For CoIrRuW (Pmmm), the strain along [100] under uniaxial stress is varied until the density reaches 16.331 g/cm³ within 0.008 g/cm³, with each run calculated by optB88-vdW in CP2K. At settings other than -1.5, -0.75, 0, +0.75 and +1.5 %, no runs could be done.

Starting at -1.5 % gives a value of 16.409 g/cm³. Up to this point the value was too high. It is known that stretching a crystal usually lowers its density, so the search moved to -0.75 % and obtained 16.369 g/cm³. A linear estimate based on the last two runs points to about -0.04 %. We therefore run at 0 %, the closest available setting, and obtain 16.329 g/cm³. The result lies close enough to 16.331 g/cm³ to count as a match, and the search stopped here.

For reference, the runs above are listed in the table below in the order they were performed.

```
strain (%)  density (g/cm³)
-1.5                 16.409
-0.75                16.369
0                    16.329
```